## Finding the share of Hf replaced by Al that gives HfRu (CsCl type) its wanted density of states near the Fermi level

At which share of Hf replaced by Al does the density of states near the Fermi level of HfRu (CsCl type) reach 0.737 states/eV per atom, within 0.020 states/eV per atom? Calculations with PBEsol in VASP 6.6.1 answer this. The available runs use 0, 33.3, 66.7 and 100 %, and nothing lies in between.

A first run at 66.7 % returns 0.590 states/eV per atom.

This is too low, and a single run does not show which way to go. A second run at 100 % gives 0.725 states/eV per atom.

The search ends here, since the result matches 0.737 states/eV per atom within the tolerance.